Calculations with PBE+D3(BJ), done in VASP, are used to find the pressure at which the minimum direct gap of MoSeS (P-6m2) comes to 0.985 eV, within a tolerance of 0.007 eV. For reference, the available settings are 0, 1, 2 and 3 GPa, and no others.

Starting at 0 GPa, the calculation gives 0.884 eV. Since the first run already used the outermost setting and fell short, only one side of the range is left to try. With 2 GPa, the value comes out at 0.963 eV. The last two points define a straight line that meets the target at about 2.6 GPa. At 3 GPa, the closest available setting, the value is 0.999 eV. Neither 2 GPa nor 3 GPa gives a result within the tolerance, although the target of 0.985 eV lies between them and they are neighbours. The closer of the two is 3 GPa, at 0.999 eV. Linear interpolation puts the target at about 2.6 GPa.

For reference, the runs above are collected below in the order they were made.

```
pressure (GPa)  minimum direct gap (eV)
0                                 0.884
2                                 0.963
3                                 0.999
```